The question was at which shear strain between [001] and [100] the mean nearest-neighbour distance of CaCuO2 (P4/mmm) would be 2.0425 Å, with a tolerance of 0.0008 Å. It was answered by runs with PBEsol in VASP. The available settings were limited to 0, +1.8, +3.6 and +5.4 %, and no runs were made at other values.

The run at 0 % came first and gave 2.0537 Å.

At the outermost setting, the first run had returned a value above the target. The search continued on the one remaining side with +3.6 %, which gave 2.0429 Å. The target of 2.0425 Å was thereby met within the tolerance, and the search ended after two runs.